# Screening crystals of space group I4/mmm for a specified formation energy

This record addresses the following question: which of 10 crystals of space group I4/mmm has a formation energy of -1.74 eV/atom, within 0.04 eV/atom? The formation energy is calculated for one candidate at a time with PET-OMAD-S in UPET 0.3.1.

Values of mean nearest-neighbour distance from earlier calculations are available for all candidates and are shown here.

```
candidate   mean nearest-neighbour distance (Å)
Ga5Te3S2                                 2.6411
Mg4Te2SeS                                2.6586
Sn2Pb2SeS3                               2.9127
SrAg2Si2                                 2.6290
HfCu2                                    2.6191
ZrCd2                                    3.0121
Y2Sc2AlN5                                2.1361
CaAu2Si2                                 2.5888
BaAl4                                    2.8365
CaLi2                                    3.1422
```

Earlier results for crystals of space group I4/mmm show that those with a larger mean nearest-neighbour distance mostly have a higher formation energy. This guides the choice of the next candidate.

The first calculation, for HfCu2, yields -0.14 eV/atom. The value is above the target. Next comes a crystal with a smaller mean nearest-neighbour distance: Y2Sc2AlN5, at 2.1361 Å. Its result is -1.73 eV/atom. As the result falls within the tolerance, this crystal is the one the search was for.